Tuning the in-plane stress of Al10WMo (P312) by biaxial strain in the (0001) plane

For Al10WMo (P312), the in-plane stress should reach -6.1 GPa, give or take 0.5 GPa. The setting varied is the biaxial strain in the (0001) plane, and each run uses PET-OMAD-S in UPET. Runs are available only at the following settings: -2, -1, +1 and +2 %.

The first run, at -1 %, gives -2.8 GPa.
The value so far is too high. Since more stretching needs more tensile stress, the next setting to try is -2 %, and it gives -6.3 GPa.
This result is close enough to the target of -6.1 GPa, and the search stops after two runs.